Among 10 crystals that contain tellurium, one with an effective hole mass of 0.24 mₑ to within 0.01 mₑ is sought. Each candidate in turn is calculated with PBE in GPAW.

From earlier calculations, the band gaps of the candidates are as follows.

```json
[
  {"candidate": "Ge5Te3SeS (Cm)", "band gap (eV)": 0.6},
  {"candidate": "BaCaMgTeO6 (F-43m)", "band gap (eV)": 2.2},
  {"candidate": "ZnBe3Hg2Te6 (P3m1)", "band gap (eV)": 0.6},
  {"candidate": "ZnHg2Pb3Te6 (P3m1)", "band gap (eV)": 0.3},
  {"candidate": "In2CdTe2Se2 (C2)", "band gap (eV)": 0.7},
  {"candidate": "MgTe (P6_3mc)", "band gap (eV)": 2.4},
  {"candidate": "Be4TeSe3 (P-43m)", "band gap (eV)": 2.1},
  {"candidate": "CsYCdTe2Se (Cmcm)", "band gap (eV)": 1.6},
  {"candidate": "KCuTe2H2 (Pm)", "band gap (eV)": 0.9},
  {"candidate": "In2Sb2Te5Se (Cm)", "band gap (eV)": 0.3}
]
```

For crystals that contain tellurium, previous results indicate that the effective hole mass is mostly larger where the band gap is larger. The search uses this to select candidates. The calculation for the first candidate, ZnHg2Pb3Te6, yields 0.22 mₑ. The value falls short of the target, so the search moves to a larger band gap, taking Ge5Te3SeS (0.6 eV). Its result is 0.24 mₑ. The result agrees with 0.24 mₑ within the tolerance, which identifies this crystal as the one sought.